In this part I wanted to find out at which thickness of a film with (110) faces the density of states near the Fermi level of YRh (CsCl type) reaches 0.564 states/eV per atom, within 0.004 states/eV per atom. To answer this I ran calculations with PBE in FLEUR. For the geometry of each crystal I used structures relaxed earlier with PBEsol. I could only run the calculations at 4.8, 7.2, 9.6 and 12 Å.

I started at 7.2 Å and got 0.640 states/eV per atom. The value was above the target, but with only one run I did not know in which direction to change the setting. I therefore tried 4.8 Å next and got 0.566 states/eV per atom. Since this lies within the tolerance, I took it as the final result and stopped.